The target is an in-plane stress of 3.751 GPa for MgFeO3 (R-3), with a tolerance of 0.700 GPa. The biaxial strain in the (0001) plane is varied between runs, each calculated with PBE in Quantum ESPRESSO. At settings other than -2, -1, +1 and +2 %, no runs could be done.

The first run, at -2 %, gives -7.176 GPa. The current result is too low, and more stretching needs more tensile stress. This fixes the side on which the next setting is chosen. At +1 % the calculation gives 3.409 GPa. This result is close enough to the target of 3.751 GPa, so the search stops here, after two runs in total.